Which of 13 crystals of three elements has a linear thermal expansion coefficient at 300 K of 20 ×10⁻⁶/K, within 1 ×10⁻⁶/K? The linear thermal expansion coefficient at 300 K is calculated with PET-OMAD-S in UPET, one candidate at a time.

The table gives the Debye temperature of the candidates, known from earlier calculations.

| candidate | structure | elastic Debye temperature (K) |
|---|---|---|
| Sc3GaO | Pm-3m | 488.4 |
| Ca3TlCd2 | P-3m1 | 214.8 |
| MgZnO2 | P4/mmm | 678.8 |
| RbLiSe | P4/nmm | 221.7 |
| Li2AlPt | F-43m | 319.0 |
| YSc2N3 | P-3m1 | 770.1 |
| YNbO4 | C2/c | 491.6 |
| VRuSi | half-Heusler | 331.9 |
| KYO2 | R-3m | 461.9 |
| TiAlPd2 | Heusler | 301.8 |
| Sc3AlIr4 | Im-3m | 346.2 |
| NbGaO4 | P2/c | 536.4 |
| InAlN2 | Cm | 522.5 |

The search is guided by a trend seen in earlier results for crystals of three elements: where the Debye temperature is higher, the linear thermal expansion coefficient at 300 K is mostly smaller.

Starting with KYO2, the result is 14 ×10⁻⁶/K.

Since the value lies below the target, TiAlPd2 is chosen next for its lower Debye temperature of 301.8 K. It yields 14 ×10⁻⁶/K.

To raise the result, a crystal with a lower Debye temperature is taken: Ca3TlCd2 (214.8 K). Its result is 20 ×10⁻⁶/K.

This is the crystal that was looked for, and the search stops here.